For ZrSe3 (single layer), the biaxial strain in its plane is to be found at which the minimum direct gap equals 1.13 eV within 0.02 eV. Runs are made with r2SCAN in VASP 6.6.1. The calculations were performed on structures previously relaxed at the PBEsol level. Runs are limited to the following settings: -0.8, 0, +0.8 and +1.6 %.

At 0 %, a value of 0.88 eV is obtained. Too low a value is obtained, and with one run alone the direction cannot be judged. A second run at +0.8 % gives 1.00 eV.

From a straight line through the two latest points, the target is expected at about +1.67 %. A run at +1.6 %, the nearest possible setting, gives 1.12 eV. The tolerance is met, and no further runs are needed. In all, three runs were made.